This memo describes a search for the pressure at which In4Sb3As (P-4m2) has a volume per atom of 33.2 Å³, with a tolerance of 0.1 Å³. The calculations use PBE in VASP. Calculations are available only at the following settings: 0, 1, 2 and 3 GPa.

The first run, at 0 GPa, gives 34.8 Å³. At this stage the result is too high. It is known that pressure lowers the volume per atom. The search therefore moves to 2 GPa, where the value is 33.2 Å³. This meets the tolerance, and the search is complete after two runs.